We search for the biaxial strain in the (001) plane that brings the Fermi velocity of MoGe2 (I4/mmm) to 4.11 ×10⁵ m/s within 0.01 ×10⁵ m/s, using PBEsol in GPAW 26.7.0. We can run calculations only at -1, -0.5, 0, +0.5 and +1 %.

The first run, at 0 %, gives 4.00 ×10⁵ m/s.

The value falls short of the target. A single run gives no direction, so we try +0.5 % next and get 3.96 ×10⁵ m/s.

A linear estimate from the last two results points to roughly -1.38 %, so the next run goes to -1 %, the closest available setting, and returns 4.11 ×10⁵ m/s.

The result lies within the tolerance, which ends the search after three runs.